The aim is to find the biaxial strain in the (0001) plane that gives SiGe5C2 (R3m) a strain normal to the plane of -0.7 %, within 0.1 %. This is worked out with a series of calculations using AM05 in SIESTA 5.4.2. Results can be obtained for -2, -1, +1 and +2 % and nothing in between.

The search opens at +1 %, with a result of -0.4 %.

The value so far is too high. Since a crystal that is stretched in a plane usually gets thinner across it, the next setting to try is +2 %, which gives -0.7 %.

That is within the tolerance, so the search ends here after two runs.